Identifying a crystal with a prescribed band gap among crystals of two elements

The goal was to identify which of 11 crystals of two elements has a band gap of 1.86 eV to within 0.20 eV. For this purpose, the band gap was calculated with PBE0 in VASP, one candidate after another. The crystal structures used in these calculations had been relaxed beforehand with PBE+D3(BJ).

As a guide to the search, the table below lists the mean atomic mass of each candidate, which is already known.

| candidate | structure | mean atomic mass (u) |
|---|---|---|
| InTe | P6_3/mmc | 121.21 |
| HgO | P3_221 | 108.29 |
| BP | R-3m | 20.89 |
| Sb2S3 | R-3m | 67.94 |
| V2O5 | P-1 | 25.98 |
| SnF4 | P2/c | 38.94 |
| TiS3 | P2_1/m | 36.01 |
| V2O5 | C2/m | 25.98 |
| MoS2 | R3m | 53.36 |
| ZrSe2 | CdI2 type | 83.06 |
| AsF5 | I4/m | 28.32 |

The choice of candidates was guided by earlier results for crystals of two elements, in which a higher mean atomic mass mostly goes together with a smaller band gap.

We began with Sb2S3, for which the calculation yields 1.07 eV. The value falls short of the target, and we therefore selected SnF4, whose mean atomic mass of 38.94 u is lower. Its calculation gives 6.32 eV. Going by a linear estimate through the last two results, the target lies at a mean atomic mass near 63.58 u. Among the remaining crystals, MoS2 is closest with 53.36 u, and it gives 2.02 eV. Its value matches the target of 1.86 eV within the tolerance, so this is the crystal that was sought.